Question: at which number of layers does the ionisation energy of MoS2 (P6_3/mmc) reach 5.333 eV, within 0.020 eV? Calculations with LDA in CP2K are used to answer it. Runs are possible only at the following settings: 1, 2, 3 and 5 layers.

The search starts at 5 layers, which gives 5.260 eV.

Because the starting setting lies at the edge of the range and its result is too low, the remaining settings all lie on one side. Of these, 2 layers is run next and yields 5.429 eV.

The runs at 2 layers and 5 layers lie on either side of the target. A run at 3 layers, between them, yields 5.320 eV.

The result matches 5.333 eV within the tolerance. The search ends here.